**Which of the crystals that contain selenium has the wanted static permittivity**

Among 13 crystals that contain selenium, one with a static permittivity of 21.80, within 0.40, is wanted. Calculations with LDA in the unnamed plane-wave code treat one candidate at a time.

For each candidate, the band gap is already known from previous calculations. The table below shows these values.

| candidate | band gap (eV) |
|---|---|
| Mg2HgSeS2 (Cm) | 1.50 |
| MgZnSe2 (P3m1) | 1.58 |
| WSe2 (P6_3/mmc) | 0.86 |
| Mg2Zn3CdSe6 (P31m) | 1.33 |
| Li3PSeS3 (Cm) | 2.44 |
| MgSe (rock salt) | 1.72 |
| Li3PSe2S2 (Fmm2) | 2.21 |
| Li3PSe4 (I-42m) | 1.78 |
| MgZnSe2 (P-4m2) | 1.76 |
| Y2Se3 (P-3m1) | 0.94 |
| Zn4TeSe2S (I-42m) | 1.32 |
| Li3PSe3S (Cm) | 1.94 |
| Mg6TeSe3S2 (P3m1) | 1.41 |

Among crystals that contain selenium, a larger band gap has in earlier results mostly gone together with a lower static permittivity. The search draws on this tendency.

The search starts with Li3PSe2S2. The result is 7.53. Since the value is too low, the next candidate should have a smaller band gap. For Y2Se3 (0.94 eV), the result is 21.82. This value is close enough to the target of 21.80. The search among the crystals ends here.